To find which of 11 crystals that contain vanadium reaches an elastic constant C44 of 130.6 GPa within 7.0 GPa, calculations with PET-OMat-S in UPET are made candidate by candidate.

Values of the formation energy for all candidates are available from earlier calculations and appear below.

| candidate | structure | formation energy (eV/atom) |
|---|---|---|
| Ta3VWC5 | R3m | -0.4216 |
| ScVAlC | P-6m2 | -0.4737 |
| VMoC2 | R-3m | -0.1984 |
| V7Fe6 | R-3m | -0.1235 |
| TiVSi | P4/nmm | -0.4042 |
| V3Al2N | P4_132 | -0.6432 |
| ZrHfV2H8 | R-3m | -0.3416 |
| VAu3 | Cu3Au type | 0.0800 |
| Sc7V | P-6m2 | 0.1168 |
| VW3N4 | P3m1 | -0.3389 |
| VCoSi | P-62m | -0.5426 |

Since earlier results for crystals that contain vanadium show a higher formation energy mostly going with a lower elastic constant C44, the candidates are chosen accordingly.

For VW3N4, the first candidate, the result is 32.4 GPa. With the result below the target, V3Al2N is chosen for its lower formation energy of -0.6432 eV/atom. It gives 127.5 GPa. The crystal thus meets the target within the tolerance, and the search ended.